Finding the pressure at which Y2ScInN4 (R3m) reaches a target volume per atom

The volume per atom of Y2ScInN4 (R3m) is to be brought to 12.792 Å³, within 0.050 Å³. The required pressure is found by runs with PBEsol, done in VASP 6.6.1. Runs are possible only at 0, 4, 8 and 16 GPa.

A first run at 16 GPa gives 12.121 Å³. The present value is too low. The side to search is set by a known relation: pressure lowers the volume per atom. Accordingly 8 GPa is used. It yields 12.550 Å³. The last two runs are joined by a straight line. It meets the target at about 3.5 GPa. At 4 GPa, the nearest setting, 12.796 Å³ is found. The result is close enough to 12.792 Å³, and the search is complete.

The runs are collected in the table below. They are given in the order in which they were carried out.

```
pressure (GPa)  volume per atom (Å³)
16                            12.121
8                             12.550
4                             12.796
```